**Which of the crystals of space group I-4 that contain selenium meets a target Grüneisen parameter**

Calculations with PET-OMAD-S in UPET 0.3.1 search 11 crystals of space group I-4 that contain selenium for a Grüneisen parameter of 0.611, within 0.010, one candidate at a time. Earlier calculations give the Debye temperature of each candidate, as the table below lists.

| candidate | elastic Debye temperature (K) |
|---|---|
| ZnAlInSe4 | 234.13 |
| Sc2CdSe4 | 147.23 |
| Ga2HgSe4 | 200.33 |
| AlInHgSe4 | 188.05 |
| ZnAlGaSe4 | 267.47 |
| ZnGaInSe4 | 226.85 |
| Al2CdSe4 | 236.68 |
| AlGaCu2Se4 | 272.46 |
| In2CdSe4 | 185.26 |
| AlInCdSe4 | 206.06 |
| ZnIn2Se4 | 200.96 |

The choice follows a trend from earlier results for crystals of space group I-4 that contain selenium: those with a higher Debye temperature mostly have a larger Grüneisen parameter. For the first candidate, ZnGaInSe4, the calculation gives 1.181. The value lies above the target, and Sc2CdSe4, with a lower Debye temperature of 147.23 K, comes next. The calculation yields -0.225. The last two results, joined by a straight line, reach the target at a Debye temperature of about 194.57 K. Next comes Ga2HgSe4, the closest left at 200.33 K, which gives 0.667. That is too high, so the next candidate has a lower Debye temperature: AlInHgSe4, at 188.05 K. It gives 0.461. No untried candidate has a Debye temperature between 188.05 K and 200.33 K, the range in which the results so far and the guiding rule place the wanted crystal. The search therefore ends here, after four runs. It comes closest to the target of 0.611 with Ga2HgSe4, at 0.667.